Which of 11 crystals that contain aluminium has an elastic constant C44 of 196 GPa, within 5 GPa? We answer this by calculating the elastic constant C44 of one candidate after another with HSE06 in the unnamed code. The volume per atom of each candidate is known from earlier calculations and is listed below.

| candidate | volume per atom (Å³) |
|---|---|
| Al4GaIr5 (P4/mmm) | 13.4 |
| Al2Ru3Mo3 (R32) | 14.2 |
| Al4Co2CuRu (I4/mmm) | 12.1 |
| AlN (zinc blende) | 10.4 |
| Al4Co2RhRu (I4/mmm) | 12.2 |
| Ta2Al3Rh (P6_3/mmc) | 15.2 |
| V2Al (I4/mmm) | 13.9 |
| ScHfAl (P4/nmm) | 22.2 |
| AlCu2Mo (P4/mmm) | 13.2 |
| HfTiAl4 (F-43m) | 16.5 |
| Al2CdTe4 (P-42m) | 32.8 |

The choice of candidates follows a trend from earlier results for crystals that contain aluminium: a larger volume per atom mostly comes with a lower elastic constant C44.

For Al2CdTe4, the first candidate, the elastic constant C44 comes out as 20 GPa. The value is too low. We therefore turn to Al4Co2CuRu, whose volume per atom is smaller at 12.1 Å³, and obtain 135 GPa. Being below the target, the result calls for a smaller volume per atom. The next candidate, AlN at 10.4 Å³, gives 194 GPa. This crystal is therefore the one sought, found after three runs.